### Screening crystals that contain tantalum for a crystal with a given bulk modulus

This section identifies a crystal among 13 crystals that contain tantalum whose bulk modulus equals 153.73 GPa within 6.00 GPa. Each candidate is calculated in turn with SevenNet-0 in SevenNet. The table below gives the volume per atom of every candidate from earlier calculations.

| candidate | volume per atom (Å³) |
|---|---|
| Ta3Nb (P4/mmm) | 18.309 |
| CaTa2O6 (P4_2/mnm) | 12.954 |
| TaNbMn4 (F-43m) | 13.285 |
| Hf2Ta3CrSb2 (Pm) | 18.982 |
| Ti3Ta3Si2C4 (P3m1) | 12.564 |
| TaZn2N3 (C2/m) | 10.485 |
| Y4TaNb2SbO16 (C2) | 12.725 |
| Ca2TaAlO6 (P4/mmm) | 11.886 |
| ZrTaC2 (P4/mmm) | 12.069 |
| Ba2HfTaO6 (Fm-3m) | 14.511 |
| TaCo6W (P4/mmm) | 11.907 |
| TaNb3C4 (Pm-3m) | 11.383 |
| TaInSi2O8 (I-4m2) | 10.941 |

The choice of candidates follows a trend seen in earlier results for crystals that contain tantalum. In these, a larger volume per atom usually comes with a lower bulk modulus.

The first candidate is TaZn2N3, whose bulk modulus comes out at 191.32 GPa.

The result lies above the target, which points to Ti3Ta3Si2C4 with its larger volume per atom of 12.564 Å³. It yields 205.59 GPa.

Against expectation, the result for Ti3Ta3Si2C4 is further from the target, so the volume per atom gives only partial guidance. We keep searching. To bring the value down, we move to TaNbMn4, which has a larger volume per atom (13.285 Å³). Its result is 197.86 GPa.

A straight line through the last two results puts the target at a volume per atom of about 17.401 Å³. Of the remaining candidates, Ta3Nb comes closest (18.309 Å³) and gives 191.68 GPa.

A larger volume per atom should lower the result, so we calculate Hf2Ta3CrSb2, with 18.982 Å³, and find 156.26 GPa.

This crystal is therefore the one we look for, and the search ends.